The task is to find the biaxial strain in the (0001) plane at which CdIr4 (R-3m) has a density of 18.17 g/cm³, to within 0.04 g/cm³. I use vdW-DF in SIESTA 5.4.2 for the runs. Calculations can be run at -1.5, -0.75, 0, +0.75 and +1.5 %, but not at values in between or beyond these.

Starting at +1.5 %, I get 18.00 g/cm³.

At this point the result was too low. It is known that stretching a crystal usually lowers its density, so the next run used +0.75 % and gave 18.19 g/cm³. The value is within the tolerance, which completes the search in two runs.